Here I looked for the share of S replaced by Se that gives ZrHfSi2S2 (P4mm) a volume per atom of 17.23 Å³, allowing a deviation of 0.07 Å³. All runs used PET-OMAD-S in UPET. Since the calculations can only be done at 0, 25, 50 and 75 %, the question really comes down to which of these settings gets closest.

Starting at 0 %, the value is 16.38 Å³. Starting at an extreme setting has a useful consequence here: the value was too low, so every remaining candidate lies on the same side. The next run used 25 % and returned 16.74 Å³. From the last two runs, a linear estimate gives about 59 %. Taking the nearest available setting, 50 %, the result is 17.09 Å³. Moving in the same direction was correct but did not go far enough. At 75 %, further along, the value is 17.44 Å³. The search ends without a match. The target of 17.23 Å³ falls between the results for the neighbouring settings 50 % and 75 %, and both miss it by more than the tolerance. 50 % comes closest, with 17.09 Å³. Interpolating linearly, the target would be reached at roughly 60 %.